**A prescribed density for CaHg (CsCl type) and the share of Hg replaced by Cd required to reach it**

Calculations with PBEsol, performed with Quantum ESPRESSO, are used to establish at which share of Hg replaced by Cd the density of CaHg (CsCl type) comes to 5.159 g/cm³ within 0.200 g/cm³. The settings open to calculation are restricted to 0, 33.3, 66.7 and 100 %.

A first calculation is made at 100 %, giving 4.724 g/cm³. A value that is too low was obtained in the first run, which used the end point of the range of settings. The remaining settings all lie on one side of it, and 66.7 % is taken next. It gives 5.726 g/cm³. No setting meets the tolerance. The settings 66.7 % and 100 % are neighbours, and their results enclose the target of 5.159 g/cm³ without either coming close enough. Of the two, 100 % comes closest, giving 4.724 g/cm³. Interpolating linearly between them, the target would be reached at about 86 %.